A search of crystals that contain tungsten for a target density of states near the Fermi level

Our question is which of 9 crystals that contain tungsten has a density of states near the Fermi level equal to 0.53 states/eV per atom, within a tolerance of 0.03 states/eV per atom. We answer it by calculating one candidate at a time, with PBE in VASP. The geometry of each crystal was fixed in advance by a relaxation with PBEsol.

For every candidate the mean atomic mass is already known, as listed in the following table.

| candidate | structure | mean atomic mass (u) |
|---|---|---|
| Cr2WP3 | P-6m2 | 63.5 |
| WMoSi4 | C2/m | 65.4 |
| W3Si4Ge2 | Fmm2 | 89.9 |
| Zr2V2ReW | C2/m | 109.1 |
| Nb2WMo2 | R-3m | 112.3 |
| TiWGe | P-62m | 101.4 |
| TiWO5 | Amm2 | 44.5 |
| TiRu2W | P4/mmm | 108.5 |
| ZnWO3 | R-3c | 59.4 |

To choose among the candidates, we can draw on earlier results for crystals that contain tungsten. In these, crystals with a higher mean atomic mass mostly have a higher density of states near the Fermi level.

To begin with, we calculate TiWO5 and find a density of states near the Fermi level of 0.09 states/eV per atom. Since the value is too low, the next candidate should have a higher mean atomic mass. We take W3Si4Ge2 (89.9 u) and find 0.12 states/eV per atom. The result falls short of the target. Following the rule of thumb, we move to a higher mean atomic mass and calculate Nb2WMo2, whose mean atomic mass is 112.3 u. The result is 0.53 states/eV per atom. Since the value lies within the tolerance, this is the crystal we set out to find. In total the search required three runs.